The question is what biaxial strain in the (001) plane brings the mean nearest-neighbour distance of CdTe (zinc blende) to 2.817 Å, give or take 0.002 Å. It is settled by PBEsol calculations in GPAW. Runs are possible only at -1.5, 0, +1.5 and +3 %.

Starting at 0 %, the value comes out at 2.801 Å. +3 % is tried next because the value so far is too low and stretching a crystal usually moves its atoms apart. The result is 2.820 Å. With the target between the results at 0 % and +3 %, the run at +1.5 % comes next and gives 2.811 Å. No available setting reaches 2.817 Å within the tolerance. The target sits between the neighbouring settings +1.5 % and +3 %, and a straight line between their results meets it at about +2.5 %. The nearer of the two is +3 %, which gives 2.820 Å.